At which biaxial strain in the (100) plane does the mean nearest-neighbour distance of NbAs (I4_1md) come to 2.5725 Å, within 0.0020 Å? This is determined here by calculations with HISS+SOC, carried out in the unnamed plane-wave code. Only the settings -2.4, -1.2, 0, +1.2 and +2.4 % were available for the runs.

The first run, at 0 %, gives 2.5978 Å. At this point the result is too high. It is known that stretching a crystal usually moves its atoms apart. This points the search toward -1.2 %, where the value is 2.5847 Å. According to a straight line through the previous two runs, the target lies at about -2.3 %. At -2.4 %, the setting closest to this, the calculation gives 2.5732 Å. This is within the tolerance of the target, so the search ends here.